The task is to find the biaxial strain in the (001) plane at which the volume per atom of PbSe (rock salt) reaches 29.13 Å³, within 0.06 Å³. This is answered by calculations with WC in GPAW 26.7.0. Only the settings 0, +0.75, +1.5 and +2.25 % are available for the runs.

A first run is made at 0 %. It gives 28.32 Å³. The result so far is too low, and since stretching a crystal usually gives it more volume, the setting +0.75 % is the appropriate next step. It gives 28.71 Å³. A straight line through the last two runs reaches the target at about +1.56 %. The nearest available setting is +1.5 %, which gives 29.10 Å³. The target is thus met within the tolerance, and the search concludes after three runs.